Suppose we need an elastic constant C44 of 132.8 GPa, within 3.0 GPa, and have 16 crystals of space group F-43m to choose from. Using PET-OMat-S in UPET, we calculate the elastic constant C44 of one candidate after another.

Each candidate's volume per atom is known from earlier calculations and is shown below.

```
candidate   volume per atom (Å³)
Li2ZnGe                     14.6
Ge7Sn8C                     28.1
ScAlCdAg                    19.2
ZrInIr4                     17.2
AlW4S8                      18.0
ZrGaIr4                     16.8
MgAl4CoO8                    9.8
MnInNiIr                    15.0
MnGaPtRu                    14.2
Cr4AlS8                     16.2
NiCuRuMo                    13.2
LiMgAuPd                    16.3
AlCo4Mo                     11.8
LiScCo4Se8                  19.8
LiLu4InS8                   24.0
LiAlAgAu                    16.2
```

In earlier results for crystals of space group F-43m, the elastic constant C44 mostly falls as the volume per atom rises, so a larger volume per atom points to a lower elastic constant C44. This guides our choice.

We start with Li2ZnGe. Its elastic constant C44 comes out as 53.1 GPa. Since the value is too low, the next candidate has a smaller volume per atom: MgAl4CoO8 with 9.8 Å³, giving 131.9 GPa. That is close enough to the target of 132.8 GPa, so this crystal is the answer.